Goal: find the biaxial strain in the (0001) plane at which the volume per atom of Nb2V2WC5 (R-3m) equals 9.85 Å³ to within 0.02 Å³. Method: PET-OMAD-S calculations in UPET 0.3.1. For this question, the set of allowed settings is fixed: -2, -1, 0, +1 and +2 %.

We start at +2 %. The result is 10.16 Å³. The next run uses +1 % and gives 10.06 Å³. This choice follows from two facts: the value so far is too high, and stretching a crystal usually gives it more volume. A linear estimate from the last two runs puts the target near −1.1 %. We use the closest available setting, −1 %. It gives 9.86 Å³. This is within the tolerance, so the search ends.